## Search among crystals that contain hafnium for a specified formation energy

Among 11 crystals that contain hafnium, the one with a formation energy of -3.007 eV/atom, within 0.100 eV/atom, was sought. The formation energy was calculated for one candidate at a time at the PBE level with VASP. The following table lists the candidates together with their mean nearest-neighbour distance, taken from earlier calculations.

```
candidate,mean nearest-neighbour distance (Å)
BaSrHf2S6 (P-6m2),2.72
HfMoCN (R3m),2.20
Hf4Co7Ge6 (Im-3m),2.51
SrHfAl6O12 (C2),1.81
HfAl2PbO6 (P-3m1),1.94
Zr2HfSe6 (Immm),2.79
ZrHfC2 (Cm),2.33
HfSiCN (Cm),1.98
HfTaV4 (R-3m),2.67
ZrHf2TiO8 (Cmm2),2.03
Y2ZrHf2Ti3 (Fmm2),2.99
```

Among crystals that contain hafnium, a larger mean nearest-neighbour distance has been found in earlier results to go mostly with a higher formation energy, and the selection was guided accordingly.

1. For ZrHfC2, the first candidate, the formation energy was calculated as -0.967 eV/atom.
2. As the value was too high, SrHfAl6O12 was taken next because of its smaller mean nearest-neighbour distance of 1.81 Å. A value of -2.967 eV/atom was obtained.

The target is met by SrHfAl6O12, with a value of -2.967 eV/atom, after two runs.